### Notes on pressure and the target density of Ta2Nb3N5 (R-3m)

Target: a density of 11.15 g/cm³ for Ta2Nb3N5 (R-3m), within 0.03 g/cm³. To get there, the pressure is changed and each run is calculated in VASP 6.6.1 with r2SCAN. We can set up runs at 0, 5, 10 and 20 GPa and at no other setting.

Starting at 0 GPa, the calculation gives 11.00 g/cm³. Current value too low. As pressure raises the density, 5 GPa is the setting to try now. It gives 11.16 g/cm³. This meets the target of 11.15 g/cm³. Search ends. An interpolated estimate for exactly 11.15 g/cm³ is about 4.69 GPa.